This section records a search for the biaxial strain in the (001) plane that brings the band gap of Sn3Se2S4 (Cm) to 0.765 eV, with a tolerance of 0.005 eV. All runs use PBE+D3(BJ) in VASP 6.6.1. Calculations are available only at the following settings: -2.25, -1.5, -0.75 and 0 %.

At 0 %, the first run yields 0.866 eV. The first run was made at a setting at one end of the range, and its value was too high, so only settings on one side remain. The next run therefore uses -0.75 %, which gives 0.854 eV. This is closer, but not yet close enough, so -2.25 % is tried next, further in the same direction. It gives 0.764 eV. This is within the tolerance, and the search ends after three runs. An interpolation between the runs places exactly 0.765 eV at about -2.233 %.

The complete record of these runs follows, arranged in the order in which they were performed.

<table>
<tr><th>strain (%)</th><th>band gap (eV)</th></tr>
<tr><td>0</td><td>0.866</td></tr>
<tr><td>-0.75</td><td>0.854</td></tr>
<tr><td>-2.25</td><td>0.764</td></tr>
</table>